### Tuning the mean nearest-neighbour distance of SiGeO4 (Cmmm) by strain along [100] under uniaxial stress

The question is at which strain along [100] under uniaxial stress the mean nearest-neighbour distance of SiGeO4 (Cmmm) equals 1.831 Å, to within 0.002 Å. It is answered by PBE calculations carried out in the unnamed plane-wave code. Runs are available only at the following settings: -2.4, -1.2, 0, +1.2 and +2.4 %.

At 0 %, the calculated value is 1.823 Å.

The current result is too low. It is known that stretching a crystal usually moves its atoms apart. Accordingly, +1.2 % is chosen next. Result: 1.830 Å.

This value lies within the tolerance around the target of 1.831 Å, so the search stops here.